## Adjustment of biaxial strain in the (001) plane to reach a set density for Sr2ZnN2 (I4/mmm)

Calculations with PBEsol in VASP were used to find at which biaxial strain in the (001) plane the density of Sr2ZnN2 (I4/mmm) came to 4.715 g/cm³, within 0.010 g/cm³. The runs were restricted to the following settings: -1, 0, +1 and +2 %.

The first run, at 0 %, gave 4.793 g/cm³. The result up to this point was too high. Because stretching a crystal usually lowers its density, the setting was changed to +1 %. This gave 4.718 g/cm³. The target of 4.715 g/cm³ was thereby met within the tolerance, and the search ended after two runs.